Which of 12 crystals that contain aluminium has a maximum zone-centre phonon frequency without LO shift of 875 cm⁻¹, within 20 cm⁻¹? To answer this, the maximum zone-centre phonon frequency without LO shift is computed with MACE-MPA-0, using MACE 0.3.16, for one candidate at a time. Values of the mean nearest-neighbour distance for the candidates are known from earlier calculations and are collected below.

```
candidate    structure  mean nearest-neighbour distance (Å)
TiAl3N4             Pm                                1.915
Ta4Al3C6      P6_3/mmc                                2.093
SrHfAl2O6        P-3m1                                1.930
Ca2AlSbO6        Fm-3m                                2.077
Mn3Al5Cu3Hg       P4mm                                2.589
SrAl2SnO6        P-3m1                                1.936
NbAlRu2         P4/mmm                                2.677
Al2CO            P-4m2                                1.933
Al3In2Sb4As       Imm2                                2.674
AlRhIr            P3m1                                2.545
Al3InO6             R3                                1.908
Al3NiCu           P3m1                                2.440
```

In earlier results for crystals that contain aluminium, those with a larger mean nearest-neighbour distance mostly had a lower maximum zone-centre phonon frequency without LO shift. The search relies on this trend when choosing candidates.

1. The search begins with Ca2AlSbO6, and the calculation gives 821 cm⁻¹.
2. The result lies below the target, so the search turns to SrAl2SnO6, whose mean nearest-neighbour distance of 1.936 Å is smaller. Its calculated value is 886 cm⁻¹.

This is close enough to the target of 875 cm⁻¹, and the search among the crystals ends here.